### Target longitudinal speed of sound in crystals of space group C2/m that contain carbon

The search looks among 12 crystals of space group C2/m that contain carbon for one with a longitudinal speed of sound of 6.7 km/s ± 0.1 km/s. Candidates are calculated one by one with PET-OMat-S in UPET 0.3.1.

The mean atomic mass of each candidate is known in advance:

```
candidate,mean atomic mass (u)
Ta2MoC3,82
Ti2Ta3C5,70
Hf2TaNbC4,85
ZrTi2MoC4,41
ZrHf2WC4,85
Ta5WC6,97
Ta5MoC6,89
Ti6CN5,31
Ta3W2C5,97
Hf4CN3,96
Al8Sn3C3,43
Ta5CrC6,86
```

Within crystals of space group C2/m that contain carbon, earlier results link a higher mean atomic mass to a lower longitudinal speed of sound in most cases. Candidates are chosen with this in mind.

We start with Ta5CrC6: 6.3 km/s. Below target, so the search moves to Hf2TaNbC4, with a lower mean atomic mass (85 u), and obtains 6.5 km/s. Since the value is below the target, the next candidate has a lower mean atomic mass: Ta2MoC3 at 82 u, giving 6.7 km/s. This crystal fits the requirement within the tolerance, which completes the search after three runs.